Which of 12 crystals that contain aluminium has a formation energy of -1.038 eV/atom, within 0.050 eV/atom? The formation energy is calculated for one candidate at a time, with r2SCAN in VASP. We already have the mean nearest-neighbour distance of each candidate from earlier calculations. They are listed below.

```
candidate           mean nearest-neighbour distance (Å)
Sc6AlInN8 (C2/m)                                 2.1811
Zn3Al5 (P2/m)                                    2.7742
Al2Ga2Sb3P (Cmm2)                                2.5144
MgAlGaS4 (R3m)                                   2.3342
Al3Ga5N8 (P3m1)                                  1.9143
TiAl2 (I4_1/amd)                                 2.7255
Al3Ga3As2N4 (Pmm2)                               2.0314
Al3Fe2 (I4/mmm)                                  2.4270
Al2GaTe3 (C2/m)                                  2.8509
AlB5N6 (R3)                                      1.5919
Al5GaN6 (P3m1)                                   1.8956
GaAl3N4 (P3m1)                                   1.8988
```

The rule for crystals that contain aluminium is simple. A larger mean nearest-neighbour distance mostly comes with a higher formation energy. So mean nearest-neighbour distance guides the search. The calculation for Zn3Al5 comes first. It gives a formation energy of 0.052 eV/atom. Too high. Next is Al3Ga3As2N4, whose mean nearest-neighbour distance is smaller (2.0314 Å). The result is -0.650 eV/atom. Draw a straight line through the last two results. It meets the target at a mean nearest-neighbour distance of about 1.6208 Å. So we try AlB5N6, whose mean nearest-neighbour distance is 1.5919 Å. It gives -1.229 eV/atom. That is too low. So a crystal with a larger mean nearest-neighbour distance is next: GaAl3N4, with 1.8988 Å. It gives -1.433 eV/atom. GaAl3N4 went the wrong way, against the rule of thumb. The mean nearest-neighbour distance alone does not decide the result. We continue. Since the value is too low, we picked Al3Ga5N8, which has a larger mean nearest-neighbour distance of 1.9143 Å. The result is -1.052 eV/atom. This crystal matches the target. The search ends.